Finding the biaxial strain in the (001) plane that gives IrO2 (rutile) the wanted density

This part concerns IrO2 (rutile). Using PBEsol calculations in the unnamed code, I search for the biaxial strain in the (001) plane at which its density is 11.431 g/cm³, give or take 0.020 g/cm³. I can only run calculations at the following settings: 0, +0.8, +1.6 and +2.4 %.

My first calculation was at +1.6 %. The result is 11.562 g/cm³. The value so far was too high. Since stretching a crystal usually lowers its density, I moved to +2.4 %, on the side this points to, and obtained 11.444 g/cm³. This result lies within the tolerance, and I ended the search at this point.